Among 10 crystals that contain hafnium, a crystal with a formation energy of −1.15 eV/atom, within 0.07 eV/atom, is sought. Each candidate is calculated in turn with PBE using SIESTA.

Each candidate is listed below with its mean atomic mass, which is already known.

```json
[
  {"candidate": "HfVNiSi2 (I-4m2)", "mean atomic mass (u)": 68.9},
  {"candidate": "ZrHfGe2O6 (P4/mmm)", "mean atomic mass (u)": 51.1},
  {"candidate": "Hf2GeSn (R3m)", "mean atomic mass (u)": 137.1},
  {"candidate": "ZrHf2Ti2N5 (Cm)", "mean atomic mass (u)": 61.4},
  {"candidate": "ZrHfNb3N5 (Imm2)", "mean atomic mass (u)": 61.8},
  {"candidate": "HfTa2PbSe8 (Cm)", "mean atomic mass (u)": 114.9},
  {"candidate": "ZrHfGe2O8 (I-4)", "mean atomic mass (u)": 45.2},
  {"candidate": "Hf2GeN4 (P2_1/m)", "mean atomic mass (u)": 69.4},
  {"candidate": "HfGaN2F (P-6m2)", "mean atomic mass (u)": 59.0},
  {"candidate": "HfGaAs2F (P-6m2)", "mean atomic mass (u)": 83.4}
]
```

Among crystals that contain hafnium, those with a higher mean atomic mass have mostly had a higher formation energy in earlier results, and the search uses this as a guide. First, HfTa2PbSe8 is calculated. Its formation energy is −0.65 eV/atom. The result is too high. The next candidate, Hf2GeN4, has a lower mean atomic mass (69.4 u) and gives −1.11 eV/atom. This lies inside the tolerance, which identifies this crystal as the one sought.